This search goes through 12 crystals that contain potassium to find one with a band gap of 2.113 eV, within 0.200 eV. Candidates are calculated one by one with B3LYP, using VASP. Before these calculations, the structures had been relaxed with PBEsol, which is a different method. The following table shows each candidate with its known mean atomic mass.

| candidate | structure | mean atomic mass (u) |
|---|---|---|
| KBiF6 | P4_2/mcm | 45.3 |
| KSrSiO3F | P-6m2 | 31.7 |
| K3Bi | Fm-3m | 81.6 |
| KIn3Sb2Te2 | P-4m2 | 110.3 |
| CsKPtF6 | F-43m | 53.5 |
| KSrGeO3F | P-6m2 | 38.0 |
| KC | Immm | 25.6 |
| K3Cu3As2 | R-3m | 57.2 |
| K3Cu3Sb2 | R-3m | 68.9 |
| KSrCO3F | P-6m2 | 29.4 |
| KC | I4_1/acd | 25.6 |
| K3Cu3P2 | R-3m | 46.2 |

Among crystals that contain potassium, a higher mean atomic mass mostly goes with a smaller band gap, as earlier results show. We use this to choose among the candidates. The first candidate is KC (Immm). Its band gap comes out as 4.959 eV. This is too high, so the next candidate should have a higher mean atomic mass. We take K3Cu3Sb2, whose mean atomic mass is 68.9 u. It gives 2.360 eV. From the last two results, a straight line points to a mean atomic mass near 73.0 u. K3Bi is nearest among those left, with 81.6 u, and gives 1.184 eV. The search stops after three runs without a result. According to the results so far and the guiding rule, the mean atomic mass of the wanted crystal should lie between 68.9 u and 81.6 u. No candidate left untried lies within this interval. The closest value came from K3Cu3Sb2: 2.360 eV.